At which strain along [010] under uniaxial stress does the band gap of BiSbO4 (Cmmm) come to 1.015 eV, within 0.004 eV? This was answered with TPSS calculations in VASP. Runs were possible only at 0, +0.8, +1.6 and +2.4 %.

The search started at +0.8 %, which gave 0.988 eV. Too low, but one point did not fix the direction. A second run at +1.6 % gave 1.016 eV. As this lay within the tolerance, the search stopped here, having used two runs. Between the runs, 1.015 eV itself corresponded to about +1.571 %, by interpolation.